## Selection among crystals that contain zinc by Young's modulus

This section describes a search among 14 crystals that contain zinc for one whose Young's modulus equals 98.1 GPa, within 5.0 GPa. Each candidate is calculated individually with PBEsol in SIESTA 5.4.2.

The volume per atom of each candidate is known from earlier calculations and is listed below.

<table>
<tr><th>candidate</th><th>volume per atom (Å³)</th></tr>
<tr><td>MgZnNF (P-6m2)</td><td>11.925</td></tr>
<tr><td>Zn4TeO7 (F-43m)</td><td>13.421</td></tr>
<tr><td>ZnPdPb2O6 (R3)</td><td>12.597</td></tr>
<tr><td>Y2ZnS4 (spinel)</td><td>22.896</td></tr>
<tr><td>ZnIn2O4 (spinel)</td><td>12.907</td></tr>
<tr><td>ZnHgSe2 (P6_3mc)</td><td>26.398</td></tr>
<tr><td>ZnPd3 (Cmmm)</td><td>14.161</td></tr>
<tr><td>ZnIn2 (fluorite)</td><td>23.053</td></tr>
<tr><td>ZnPb3S4 (Pm-3m)</td><td>24.035</td></tr>
<tr><td>ZnHgSe2 (Cm)</td><td>25.975</td></tr>
<tr><td>ZnBeO2 (Pmn2_1)</td><td>9.008</td></tr>
<tr><td>ZnCuF4 (Cmmm)</td><td>11.479</td></tr>
<tr><td>Zn2Cd2GeSnO8 (Pmm2)</td><td>12.421</td></tr>
<tr><td>ZnO (zinc blende)</td><td>11.716</td></tr>
</table>

Among crystals that contain zinc, a larger volume per atom has mostly been found together with a lower Young's modulus in earlier results, and the search is directed accordingly.

For Zn2Cd2GeSnO8, the first crystal considered, the calculation gives 113.2 GPa.

Being above the target, this result points to a crystal with a larger volume per atom. Zn4TeO7, whose volume per atom is 13.421 Å³, gives 86.1 GPa.

Since the result falls short of the target, the next candidate should have a smaller volume per atom. ZnPdPb2O6, at 12.597 Å³, is selected and yields 97.3 GPa.

This crystal is therefore the one sought, and the search ends after three runs.